**Adjusting strain along [010] under uniaxial stress to reach a specified volume per atom in TiSi (Pnma)**

Target: a volume per atom of 14.49 Å³ (tolerance 0.01 Å³) for TiSi (Pnma), to be reached by adjusting the strain along [010] under uniaxial stress. Method PBEsol, code GPAW. The choice of setting is restricted to -1.6, -0.8, 0, +0.8 and +1.6 %.

The search begins at 0 %, which gives 14.54 Å³. Stretching a crystal usually gives it more volume. With the value too high, −1.6 % is the next setting, and it yields 14.45 Å³. From the last two runs, a linear estimate gives roughly −0.89 %. The closest setting that can be used is −0.8 %. It yields 14.50 Å³. That meets the target of 14.49 Å³. Search complete.